**On the biaxial strain in the (010) plane required for a given Fermi velocity in CoNiPt2 (Cmmm)**

Using SIESTA and PBE, a series of runs was performed on CoNiPt2 (Cmmm) to locate the biaxial strain in the (010) plane at which its Fermi velocity equals 3.00 ×10⁵ m/s within 0.01 ×10⁵ m/s. Runs can be carried out at -1, 0, +1 and +2 % and at no other settings.

The first run, at +2 %, gives 2.81 ×10⁵ m/s. The value from the first run, taken at an end of the range, was too low. Since the search cannot go further in that direction, it proceeds to 0 %, where the value is 2.95 ×10⁵ m/s. Fitting a straight line to the two most recent points suggests about −0.7 %. The closest setting that can be used is −1 %, where the result is 3.00 ×10⁵ m/s. This value meets the target within the tolerance, and the search is therefore complete.